The aim is to find the share of Sb replaced by As at which the lattice parameter b of GaIn5Sb5P (Cm) reaches 4.5200 Å, within 0.0100 Å. Calculations with PBE in VASP are used to answer this. At settings other than 0, 20, 60, 80 and 100 %, no runs could be done.

The first run, at 100 %, gives 4.2967 Å. With the first run at the limit of the range and its value too low, only the settings on the far side were left to try. 80 % came next and gave 4.3494 Å. A linear estimate based on the last two runs points to about 15 %. We therefore run at 20 %, the closest available setting, and obtain 4.5130 Å. The result lies close enough to 4.5200 Å to count as a match, and the search stopped here.